For LuYO3 (P3m1), which biaxial strain in the (0001) plane brings the mean nearest-neighbour distance to 2.2766 Å, within 0.0040 Å? Each trial is a PBE calculation in GPAW 26.7.0. The available settings are -3, -1.5, 0, +1.5 and +3 %. There are no runs at any other setting.

At 0 %, the result is 2.2529 Å.

We know that stretching a crystal usually moves its atoms apart. With the current value too low, that points to +1.5 %, and the run there gives 2.2747 Å.

That meets the target of 2.2766 Å within the tolerance, which ends the search.